Sought: the strain along [1-100] under uniaxial stress at which Zn3Se2S (P3m1) has a volume per atom of 21.528 Å³, within 0.007 Å³. Calculated with PET-OMat-S+D3(BJ) in UPET. The available settings are limited to -0.5, 0, +0.5 and +1 %.

First run at 0 %: 21.568 Å³. The current value is too high. It is known that stretching a crystal usually gives it more volume. The next setting is therefore -0.5 %, giving 21.526 Å³. That is close enough to the target, so the search stops here.